The task is to find, among 10 crystals of three elements, one whose volume per atom is 10.879 Å³, within 0.700 Å³. Candidates are calculated one after another with r2SCAN+rVV10 in the unnamed plane-wave code. For each candidate, the mean atomic mass is known in advance:

```
candidate	structure	mean atomic mass (u)
InPO4	I4_1/amd	34.96
SrMnBi2	I4/mmm	140.13
NiPd2Sn4	Cm	106.62
Zr3SiS8	P-3m1	46.52
CdSiAs2	I-42d	72.58
ZnCd5O6	P31m	60.29
HfSnO4	I4_1/a	60.20
Pb2SeS	P4/mmm	131.36
Bi4SeS	P-3m1	157.83
ZnSn3O4	Amm2	60.69
```

Earlier results for crystals of three elements show that those with a higher mean atomic mass mostly have a larger volume per atom. We use this to guide the choice.

First up is Bi4SeS, which gives 30.035 Å³.

The last value is too high. A lower mean atomic mass points to InPO4, at 34.96 u, which gives 10.901 Å³.

This is the crystal we were looking for, so the search ends here.